Target: an isotopically pure lattice thermal conductivity at 300 K of 22.56 W/(m K) (within 0.30 W/(m K)) for Mg3BN3 (P4/mmm). The biaxial strain in the (001) plane is varied and each setting is calculated with PET-MAD-S 1.6 in UPET. The answer is limited to the computed settings, which are -3, -2, -1 and 0 %.

The search begins at 0 % with a result of 17.56 W/(m K).

Because the first run, at the end of the range, gave too low a value, all remaining candidates lie on one side. The next is -1 %, with a result of 20.23 W/(m K).

By linear estimate from the last two runs, the target lies near -1.9 %. The run at -2 %, the closest setting available, gives 22.68 W/(m K).

With this run the target of 22.56 W/(m K) is reached within the tolerance, after three runs in all.